The task is to find, among 11 crystals with the rock-salt structure, a crystal with a minimum direct gap of 14.58 eV, to within 0.30 eV. Each candidate is calculated separately with GLLB-SC in GPAW. Before the calculations, each structure was relaxed using PBE. The following table gives the known mean atomic mass for each candidate.

| candidate | mean atomic mass (u) |
|---|---|
| CaSe | 59.5 |
| AgI | 117.4 |
| LiF | 13.0 |
| AgCl | 71.7 |
| SrSe | 83.3 |
| PbSe | 143.1 |
| TlCl | 119.9 |
| MgSe | 51.6 |
| LiBr | 43.4 |
| CaS | 36.1 |
| PbTe | 167.4 |

Earlier results for crystals with the rock-salt structure show that those with a higher mean atomic mass mostly have a smaller minimum direct gap. This guides the choice of the next candidate. We start with LiBr and obtain a minimum direct gap of 8.32 eV. We need a higher value and therefore a lower mean atomic mass. The next candidate, LiF (13.0 u), yields 14.64 eV. This crystal meets the target of 14.58 eV, and the search stops here.